## Finding the biaxial strain in the (010) plane that gives Al2Ga2SbAs2P (Aem2) the wanted mean nearest-neighbour distance

At which biaxial strain in the (010) plane does the mean nearest-neighbour distance of Al2Ga2SbAs2P (Aem2) reach 2.434 Å, within 0.004 Å? We answer this with calculations using MACE-MPA-0 in MACE. Only the settings -4.5, -3, -1.5 and 0 % can be used for the runs, so we have to pick from this list.

We start at 0 % and get 2.462 Å. Our result is too high, so we need to move the setting. We know that stretching a crystal usually moves its atoms apart. That points us to −3 %, which gives 2.424 Å. The target is somewhere between the results at −3 % and 0 %. A run at −1.5 %, between them, gives 2.442 Å. The settings −3 % and −1.5 % are neighbours, and the target of 2.434 Å lies between their results, but neither result is within the tolerance. The closest is −1.5 %, with 2.442 Å. A straight line between the two results reaches the target at about −2.2 %.